## Adjusting pressure to reach a set density for In3Ag3Bi2 (Pm)

The aim is to find the pressure at which the density of In3Ag3Bi2 (Pm) comes to 10.370 g/cm³, within 0.050 g/cm³, using PBEsol calculations in VASP 6.6.1. The accessible settings are limited to 0, 1.5, 3, 4.5 and 6 GPa, and no intermediate values can be run.

The first run, at 0 GPa, gives 9.475 g/cm³. So far the result is too low, and pressure raises the density. This points to 3 GPa as the next setting, which yields 9.989 g/cm³.

This moved toward the target without reaching it, so 6 GPa is tried next and gives 10.389 g/cm³. The search is complete, since this value is within the tolerance.